Volume per atom of CrN (I4/mmm) as a function of pressure

We determine, with MACE-MPA-0 calculations in MACE, the pressure that brings the volume per atom of CrN (I4/mmm) to 8.245 Å³ within 0.020 Å³. The available settings are limited to 0, 2.5, 5 and 10 GPa.

A first calculation at 0 GPa gives 8.652 Å³. It is known that pressure lowers the volume per atom. With the value so far too high, the search moves to 5 GPa, which yields 8.406 Å³. The last two runs, joined by a straight line, point to about 8.3 GPa. At 10 GPa, the nearest available setting, the result is 8.235 Å³. The result lies within the tolerance, so the search stops here.

Each run described above appears in the table below, in the order in which it was made.

```
pressure (GPa)  volume per atom (Å³)
0                              8.652
5                              8.406
10                             8.235
```